This section records a search for the share of Nb replaced by Ta at which the lattice parameter a of KNbS3 (R3m) equals 6.911 Å to within 0.002 Å. All runs used MS2 in VASP 6.6.1. Only the settings 0, 25, 75 and 100 % are open to calculation here.

A first calculation at 100 % gives 6.863 Å.
My first run used a setting at one end of the range, and its value came out too low. That leaves only the settings on one side, so I ran 75 % next. It gives 6.874 Å.
That was the right direction, but not far enough. The next run, at 0 %, gives 6.910 Å.
With this result the search is finished, after three runs in total.